## Finding a wanted band gap among crystals that contain phosphorus

The question is which of 10 crystals that contain phosphorus has a band gap of 5.1 eV, within 0.1 eV. I calculated the band gap for one candidate at a time, with rSCAN in VASP 6.6.1. I took structures that had already been relaxed with PBE.

The candidates and their known mean atomic mass:

```
candidate,structure,mean atomic mass (u)
GaPO4,P3_121,27.45
GaIn3As2P2,Cm,78.25
Ba8Sb2AsP,Amm2,120.67
In5Sb4P,R3m,109.21
Al5As3P2,R3m,42.16
Ga2AsP,R3m,61.34
AlP,wurtzite,28.98
AlGaPN,P3m1,35.42
Ta5NbP6,P-6,98.62
In5Sb2As2P,R3m,99.84
```

Earlier results for crystals that contain phosphorus show that those with a higher mean atomic mass mostly have a smaller band gap. I used that to choose among the candidates.

The search began with GaIn3As2P2. That gives 0.2 eV. Too low, so I picked GaPO4, whose mean atomic mass is lower at 27.45 u. Its result is 5.0 eV. That matches the target of 5.1 eV. The search ends with this crystal, after two runs.